Calculations with LAK in VASP 6.6.1 are used to locate the strain along [001] under uniaxial stress at which the mean nearest-neighbour distance of HfPtSi (half-Heusler) equals 2.6463 Å to within 0.0004 Å. Runs are available only at 0, +1, +2 and +3 %.

The first run, at +1 %, gives 2.6435 Å. Because stretching a crystal usually moves its atoms apart, a value that is too low calls for a move toward +2 %. That run gives 2.6465 Å. This meets the target of 2.6463 Å within the allowed deviation. No further runs are needed. By interpolation between runs, a value of exactly 2.6463 Å corresponds to about +1.93 %.